The search seeks, among 9 crystals of space group Pm, one with a mean nearest-neighbour distance of 2.49 Å to within 0.03 Å, calculating each candidate in turn with CHGNet 0.3.0+D3(BJ) in the chgnet package. Known values of mean atomic mass for the candidates are as follows.

| candidate | mean atomic mass (u) |
|---|---|
| ZrHfSi2O8 | 37.82 |
| Ga4In4Se7S | 82.69 |
| AlGa6InP8 | 50.50 |
| Zn8Te3Se3S2 | 75.43 |
| GaIn3N4 | 58.78 |
| GaInAsP | 72.61 |
| ZrMoO5 | 38.17 |
| MoSeS | 68.99 |
| HfSi2SnO8 | 40.11 |

Earlier results for crystals of space group Pm show that those with a higher mean atomic mass mostly have a larger mean nearest-neighbour distance, which guides the choice of candidates.

Starting with ZrMoO5, the result is 1.92 Å.

Since the value is too low, Zn8Te3Se3S2 follows, with its higher mean atomic mass of 75.43 u. The result is 2.43 Å.

A straight line through the last two results puts the target at a mean atomic mass of about 79.81 u. Of those left, Ga4In4Se7S comes nearest (82.69 u) and gives 2.53 Å.

The results so far and the search rule place the sought crystal at a mean atomic mass between 75.43 u and 82.69 u, but none of the remaining candidates falls in this range. The closest result, 2.53 Å, was obtained for Ga4In4Se7S.